Which of these 10 crystals of space group Pm has a lattice parameter b of 4.311 Å, within 0.010 Å? We find out by calculating lattice parameter b for one candidate after another with PBE+D4 in CP2K 2026.2.

We start from the mean atomic mass of each candidate, which is already known:

```
candidate	mean atomic mass (u)
Bi2Sb2Te3Se3	128.1
Al2GaInN4	36.8
KLaAl2As2	63.6
Ga3InAs2P2	67.0
Cd3HgSe4	106.7
CsLaAl2As2	79.3
In6As5P	91.2
Cd3HgS4	83.3
Cd10Te8SeS	112.8
RbLaAl2As2	71.4
```

Looking at earlier results for crystals of space group Pm, we see that a higher mean atomic mass usually comes with a larger lattice parameter b. That tells us where to look. The first candidate is CsLaAl2As2, which gives 4.090 Å. This is too low. A crystal with a higher mean atomic mass is next. This is In6As5P, with a mean atomic mass of 91.2 u. It gives 4.314 Å. That matches the target of 4.311 Å within the tolerance, so this crystal is the one we wanted.